Finding a crystal with a set substitution energy among strontium-doped crystals

In this section I try to find which of 9 strontium-doped crystals has a substitution energy of 0.522 eV to within 0.100 eV, calculating the substitution energy of one candidate after another with SevenNet-0 in SevenNet.

Earlier calculations provide the change in volume per atom of all the candidates, and these values are collected in the following table.

| candidate | crystal structure | defect | change in volume (%) |
|---|---|---|---|
| Ba5Si3 | P4/ncc | Sr-doped, cell of 32 atoms | -0.516 |
| KLiTa2O6 | R3 | Sr-doped, cell of 40 atoms | -0.647 |
| LiZnSb | Pmmn | Sr-doped, +0.5% biaxial strain in the (100) plane, cell of 24 atoms | 3.511 |
| CaNiH3 | cubic perovskite | Sr-doped, cell of 40 atoms | 1.529 |
| Sc2Si2O7 | C2/m | Sr-doped, cell of 33 atoms | 3.828 |
| BaSnO3 | cubic perovskite | Sr-doped, cell of 35 atoms | -0.768 |
| La3Y | P6_3/mmc | Sr-doped, cell of 24 atoms | 2.105 |
| KMgP | P4/nmm | Sr-doped, cell of 24 atoms | -0.508 |
| YTaO4 | P2/c | Sr-doped, cell of 24 atoms | 5.298 |

Previous results for strontium-doped crystals reveal a tendency for a larger change in volume per atom to accompany a higher substitution energy, and the candidates were chosen with this in mind.

The search begins with Sr-doped Sc2Si2O7, for which the calculation gives 2.803 eV.

The value is above the target, so the search moves to a candidate with a smaller change in volume per atom. This is Sr-doped CaNiH3, whose change in volume per atom is 1.529 %, and it gives 0.529 eV.

As this falls within the allowed deviation from 0.522 eV, this crystal is the one that was sought, and the search stopped here.